### Search for a given density among crystals that contain magnesium

Calculations with PBEsol in the unnamed plane-wave code, done one candidate at a time, are used to find which of 10 crystals that contain magnesium has a density of 7.653 g/cm³ within 0.100 g/cm³.

For every candidate the mean atomic mass is already available:

```json
[
  {"candidate": "Mg2Cd2TeSe3", "structure": "R3m", "mean atomic mass (u)": 80},
  {"candidate": "Mg2CdFeO4", "structure": "P4/mmm", "mean atomic mass (u)": 35},
  {"candidate": "MgZnSi2O6", "structure": "R3", "mean atomic mass (u)": 24},
  {"candidate": "MgZnTe2", "structure": "I-42d", "mean atomic mass (u)": 86},
  {"candidate": "MgO", "structure": "R3m", "mean atomic mass (u)": 20},
  {"candidate": "MgMn6Sn6", "structure": "P6/mmm", "mean atomic mass (u)": 82},
  {"candidate": "Mg3Pt3As4", "structure": "P-43m", "mean atomic mass (u)": 96},
  {"candidate": "MgZrN2", "structure": "P3m1", "mean atomic mass (u)": 36},
  {"candidate": "Mg2Zn3CdO6", "structure": "R3", "mean atomic mass (u)": 38},
  {"candidate": "MgTiCo6C2", "structure": "P4/mmm", "mean atomic mass (u)": 45}
]
```

Within crystals that contain magnesium, earlier results link a higher mean atomic mass to a higher density in most cases, which guides the choice of candidates. For MgZnTe2, the first candidate, the calculation gives 4.684 g/cm³. The value is below the target. A candidate with a higher mean atomic mass, Mg3Pt3As4 at 96 u, gives 7.637 g/cm³. With this result, the crystal sought has been found, and the search stops after two runs.